### Tuning the density of FeCoNi2 (R3m) through the pressure

We look for the pressure that brings the density of FeCoNi2 (R3m) to 9.19 g/cm³ (tolerance 0.01 g/cm³), calculating with PBEsol in VASP 6.6.1. The choice is limited to 0, 1.5, 3 and 6 GPa. Settings in between can't be run.

We start at 0 GPa and get 8.95 g/cm³. So far the result is too low. We know that pressure raises the density. That points to 3 GPa, which gives 9.08 g/cm³.

The last two runs, joined by a straight line, point to about 5.5 GPa. So the next run is at 6 GPa, the nearest setting available, and it gives 9.19 g/cm³. Good enough. The search is finished.